# Screening films with (110) faces by ionisation energy

This part looks for a crystal among 13 films with (110) faces whose ionisation energy is 5.903 eV, with a tolerance of 0.100 eV. Candidates are calculated one after the other with PBE0@PBE, using GPAW. Before these calculations, the crystal structures were relaxed with r2SCAN, which is another method.

The band gap of each candidate is already known from earlier calculations and is listed in the table below.

| candidate | crystal structure | film | band gap (eV) |
|---|---|---|---|
| Li3ICl2(110) | I4/mmm | 11.0 Å | 6.48 |
| RbBr(110) | rock salt | 9.9 Å | 5.62 |
| HfSiO4(110) | I4_1/amd | 4.6 Å | 6.55 |
| SiO2(110) | I-42d | 5.3 Å | 6.81 |
| Cs2PtF6(110) | Fm-3m | 9.5 Å | 5.38 |
| Li2SiO3(110) | Cmc2_1 | 14.0 Å | 6.58 |
| GaN(110) | zinc blende | 9.5 Å | 3.44 |
| AlAs(110) | zinc blende | 6.0 Å | 1.64 |
| Ge2N2O(110) | Cmc2_1 | 19.7 Å | 4.37 |
| SiGeO4(110) | C222_1 | 10.0 Å | 6.45 |
| ZrSiO4(110) | I4_1/amd | 7.0 Å | 6.95 |
| Rb2Se(110) | antifluorite | 17.2 Å | 3.10 |
| LiSi2N3(110) | Cmc2_1 | 4.6 Å | 5.26 |

Previous results for films with (110) faces indicate that the ionisation energy is mostly higher where the band gap is larger. This relation guided the search. ZrSiO4(110) is calculated first, with a result of 9.411 eV. Since the result is above the target, a crystal with a smaller band gap is chosen next. This is Rb2Se(110), whose band gap is 3.10 eV, and it gives 4.422 eV. A linear estimate points to a band gap of about 4.24 eV. Among the remaining crystals, Ge2N2O(110) is closest (4.37 eV). For it, 7.899 eV is found. A straight line through the two latest results points to a band gap near 3.64 eV. The remaining candidate closest to this is GaN(110) (3.44 eV). The calculation yields 6.931 eV. At this point the search has to end. The results so far, read together with the rule we followed, point to a band gap somewhere between 3.10 eV and 3.44 eV, but there is no candidate left to try in that interval. Of the four runs, the one for GaN(110) came nearest, giving 6.931 eV.